Which of 13 bismuth-doped crystals has a change in volume per atom of 2.79 %, within 0.30 %? We calculate the change in volume per atom one candidate at a time with MACE-MPA-0 in MACE.

Here is the distance to the site's neighbours of each candidate, taken from earlier calculations.

```
candidate,crystal structure,defect,mean distance to neighbours (Å)
Ca3TeC,Pm-3m,"Bi-doped, cell of 35 atoms",3.5309
SiGeSn2O8,Cmm2,"Bi-doped, cell of 24 atoms",2.1785
HfNbO4,P-4m2,"Bi-doped, cell of 24 atoms",2.4329
Sn4TeS7,R3m,"Bi-doped, cell of 24 atoms",2.8543
CdHgTeS,P2,"Bi-doped, cell of 24 atoms",2.9580
SiGe3C4,P-43m,"Bi-doped, cell of 32 atoms",2.2469
Sn4Se3S5,R3m,"Bi-doped, cell of 24 atoms",2.9047
HfTeF2,P4/mmm,"Bi-doped, cell of 32 atoms",2.3207
Si5GeN8,Pm,"Bi-doped, cell of 28 atoms",2.1017
Si2GeN4,P2_1/m,"Bi-doped, cell of 28 atoms",2.0939
PbTe,rock salt,"Bi-doped, cell of 32 atoms",3.2564
Cu2ZnSnS4,I-42m,"Bi-doped, cell of 32 atoms",2.7174
KAs4ClO6,P6/mmm,"Bi-doped, cell of 36 atoms",2.2034
```

Earlier results for bismuth-doped crystals show that a larger distance to the site's neighbours mostly goes with a smaller change in volume per atom. This guides the choice. We calculate Bi-doped SiGeSn2O8 first and get 3.36 %. This is too high, so we pick a crystal with a larger distance to the site's neighbours: Bi-doped SiGe3C4, at 2.2469 Å. It gives 3.68 %. Against the rule of thumb, Bi-doped SiGe3C4 moves away from the target. The distance to the site's neighbours is not all that matters. Since the result is too high, the next candidate has a larger distance to the site's neighbours: Bi-doped HfTeF2, at 2.3207 Å, giving 3.62 %. The value is above the target. We move to a larger distance to the site's neighbours and try Bi-doped HfNbO4 (2.4329 Å), which gives 4.56 %. Bi-doped HfNbO4 goes the wrong way, against the rule of thumb. The distance to the site's neighbours alone does not decide the result. Since the result is too high, the next candidate has a larger distance to the site's neighbours: Bi-doped Cu2ZnSnS4, at 2.7174 Å, giving 2.82 %. That matches 2.79 %. The search ends after five runs.